Search over biaxial strain in the (0001) plane for a target minimum direct gap in Mo2Se3S (P3m1)

At which biaxial strain in the (0001) plane does the minimum direct gap of Mo2Se3S (P3m1) come to 1.468 eV, within 0.030 eV? LDA calculations in PySCF were used to find out. Structural relaxation had been done separately, with r2SCAN+D3(BJ). Only the settings -3, -1.5, 0, +1.5 and +3 % were available for runs.

The first run, at +1.5 %, gave 0.970 eV. This was too low. With only one run, the direction was not yet known, so a second run was made at -1.5 %. It gave 1.286 eV. A linear estimate from the last two results put the target at about -3.2 %. The run was made at -3 %, the closest setting, and gave 1.470 eV. The result met the target of 1.468 eV within the tolerance, so no further runs were made.

A complete log of the runs, in order of execution, follows.

| strain (%) | minimum direct gap (eV) |
|---|---|
| 1.5 | 0.970 |
| -1.5 | 1.286 |
| -3 | 1.470 |